### A search through crystals of space group P4mm that contain germanium for a wanted elastic constant C12

This part of the report searches 9 crystals of space group P4mm that contain germanium for one with an elastic constant C12 of 178.59 GPa, within 4.00 GPa, and the elastic constant C12 of each candidate is calculated in turn with PBEsol in the unnamed code. The formation energy of each candidate is already known from earlier calculations and is listed in the table below.

| candidate | formation energy (eV/atom) |
|---|---|
| TiTaGe2 | -0.368 |
| TiWSi2Ge2 | -0.334 |
| TiTaV2Ge2 | -0.540 |
| HfTaV2Ge2 | -0.557 |
| W2Si3Ge | -0.330 |
| Mo2Si3Ge | -0.501 |
| Ni2Pd2SiGe | -0.616 |
| TaWSi2Ge2 | -0.299 |
| ZrTaV2Ge2 | -0.582 |

The choice of candidates was guided by earlier results for crystals of space group P4mm that contain germanium, which show that those with a higher formation energy mostly have a lower elastic constant C12.

Starting with W2Si3Ge, the elastic constant C12 comes out as 126.50 GPa.

This is too low, so the next candidate should have a lower formation energy: Mo2Si3Ge, with a formation energy of -0.501 eV/atom, which gives 121.83 GPa.

Against the rule of thumb, Mo2Si3Ge moved the result further from the target, which shows that the formation energy alone does not decide the outcome, and the search goes on. Since the result is too low, I chose a crystal with a lower formation energy next, namely Ni2Pd2SiGe (-0.616 eV/atom), and it gives 176.88 GPa.

This meets the target of 178.59 GPa within the tolerance, so the search ends with this crystal after three runs.